Out of 13 crystals that contain sodium, I wanted one whose band gap came to 1.4 eV within 0.2 eV. I ran PBE calculations in SIESTA 5.4.2, one candidate after another. Here is the mean atomic mass for each candidate, which was known beforehand.

| candidate | structure | mean atomic mass (u) |
|---|---|---|
| Cs3Na3Br2O2 | Fmmm | 65.95 |
| Na2S | antifluorite | 26.01 |
| KNa2Au3Sb2 | R3m | 114.94 |
| NaPN2 | I-42d | 20.49 |
| NaNbO2 | P6_3/mmc | 36.97 |
| NaAlO2 | Fd-3m | 20.49 |
| Na2HF | P4/mmm | 16.50 |
| Na2LiAlF6 | Fm-3m | 19.39 |
| NaGa4 | I4/mmm | 60.38 |
| NaGa3 | Fm-3m | 58.04 |
| CsRbNa4B2O6 | Pmm2 | 30.57 |
| Na3AuCl4 | I4/mmm | 50.97 |
| Na2Bi2S3O | Imm2 | 72.01 |

For crystals that contain sodium, a higher mean atomic mass had mostly gone with a smaller band gap in earlier results. I chose candidates with that in mind. First I calculated Cs3Na3Br2O2. Its band gap was 1.0 eV. The result fell short, so the next pick was NaGa4, which has a lower mean atomic mass (60.38 u). That gave 0.0 eV. The step to NaGa4 led away from the target, against expectation, so the mean atomic mass did not tell the whole story. The search continued. Since the value was too low, I went for NaNbO2, with a lower mean atomic mass of 36.97 u. It came out at 1.4 eV. That was within the tolerance of the target, so this crystal was the one I was looking for.